**On the choice of biaxial strain in the (0001) plane that gives GaInAsN (P3m1) a desired Fermi velocity**

This section follows a search for the biaxial strain in the (0001) plane that gives GaInAsN (P3m1) a Fermi velocity of 3.83 ×10⁵ m/s, within 0.03 ×10⁵ m/s, the Fermi velocity being calculated with PBE+D3 in CP2K 2026.2. All structures had first been relaxed with PBEsol, and the present calculations were carried out on these relaxed structures. The calculations, however, can be carried out only at the settings 0, +0.8, +1.6 and +2.4 %, and the answer must therefore be sought among these values.

The search opens with a run at 0 %, which gives 4.51 ×10⁵ m/s. The search began at an end of the available settings, where the result proved too high. With every remaining option on the opposite side, the natural next step was +0.8 %, and it produced 4.28 ×10⁵ m/s.

The last two runs, joined by a straight line, suggest that the target is reached at about +2.37 %. We therefore take +2.4 %, the nearest setting, and obtain 3.84 ×10⁵ m/s. That is close enough to 3.83 ×10⁵ m/s, so no further run is needed.

All of these calculations are gathered in the table that follows, in the order in which they were performed.

| strain (%) | mean Fermi velocity (×10⁵ m/s) |
|---|---|
| 0 | 4.51 |
| 0.8 | 4.28 |
| 2.4 | 3.84 |